Finding a crystal with a set work function among films with (0001) faces that contain nickel

Which of 12 films with (0001) faces that contain nickel reaches a work function of 5.05 eV? A deviation of up to 0.06 eV is accepted. The candidates are calculated one after the other, using PBE in VASP 6.6.1.

Input data: the mean nearest-neighbour distance of each candidate, from earlier calculations.

| candidate | crystal structure | film | mean nearest-neighbour distance (Å) |
|---|---|---|---|
| Fe4CoNi2(0001) | R-3m | 11.5 Å | 2.3705 |
| NiRhIr(0001) | – | 13 Å, Rh at the surface | 2.5725 |
| NiIrRu(0001) | – | 13 Å, Ru at the surface | 2.5566 |
| Ni3Sn(0001) | P6_3/mmc | 10.6 Å | 2.5530 |
| NiPtRe6(0001) | – | 9 Å, Pt at the surface | 2.6099 |
| NiIr2(0001) | CdI2 type | 12.8 Å | 2.5769 |
| Al3Ni2(0001) | P-3m1 | 9.8 Å | 2.4264 |
| NiAg2(0001) | – | 14 Å, Ni at the surface | 2.7630 |
| Fe3Ni2(0001) | R-3m | 12.3 Å | 2.3801 |
| Fe2Ni(0001) | P-3m1 | 9.8 Å | 2.3919 |
| Ga3Ni2(0001) | P-3m1 | 9.9 Å | 2.4461 |
| Fe2Ni2Ru(0001) | – | 8 Å, Ru at the surface | 2.3798 |

Among films with (0001) faces that contain nickel, a larger mean nearest-neighbour distance mostly goes with a larger work function. Earlier results show this. The search uses it as a guide.

1. The search starts with Fe2Ni2Ru(0001). The calculated work function is 3.98 eV.
2. The value lies below the target. So the next candidate should have a larger mean nearest-neighbour distance. NiIr2(0001) is chosen, at 2.5769 Å. Its result is 5.54 eV.
3. A linear estimate from the last two results gives a mean nearest-neighbour distance of about 2.5150 Å. The closest remaining candidate is Ni3Sn(0001), with 2.5530 Å. Its result is 4.70 eV.
4. By a straight line through the last two points, the target needs a mean nearest-neighbour distance of about 2.5630 Å. Of the remaining crystals, NiIrRu(0001) is closest with 2.5566 Å. It yields 5.27 eV.

After four runs, the search is closed without a result. By the guiding rule and the values obtained, the wanted crystal should have a mean nearest-neighbour distance between 2.5530 Å and 2.5566 Å. No remaining candidate has a mean nearest-neighbour distance in that range. The nearest value came from NiIrRu(0001), at 5.27 eV.